**CdGeP2 (I-42d): adjusting strain along [001] under uniaxial stress to reach a wanted volume per atom**

The aim here is a volume per atom of 22.39 Å³ for CdGeP2 (I-42d), accurate to 0.01 Å³, and the setting to vary is the strain along [001] under uniaxial stress. All runs use HSE06 in the unnamed plane-wave code. It is worth stating the constraint explicitly: the only settings available for runs are -1.5, -1, -0.5 and 0 %.

We begin at 0 % and obtain 22.49 Å³. The value so far is too high. Since stretching a crystal usually gives it more volume, the next setting should lie on the side this indicates, and so we take -0.5 %, which gives 22.46 Å³. The straight line through the two most recent results crosses the target close to -1.67 %. So we run at -1.5 %, the nearest setting, and get 22.39 Å³. That meets the tolerance, and we can stop after three runs.